# Density of Y3BePS4 (P-43m) and the biaxial strain in the (001) plane required for a given value

The density of Y3BePS4 (P-43m) is to be brought to 3.652 g/cm³, within 0.007 g/cm³, by adjusting the biaxial strain in the (001) plane. Each run is a PW91 calculation in Quantum ESPRESSO. Runs can be performed only at -4.5, -3, -1.5 and 0 %.

The search begins at 0 %, which gives 3.559 g/cm³.

The last value was too low, and stretching a crystal usually lowers its density. Accordingly, −3 % is tried next and yields 3.652 g/cm³.

That result lies within the tolerance, and the search is complete.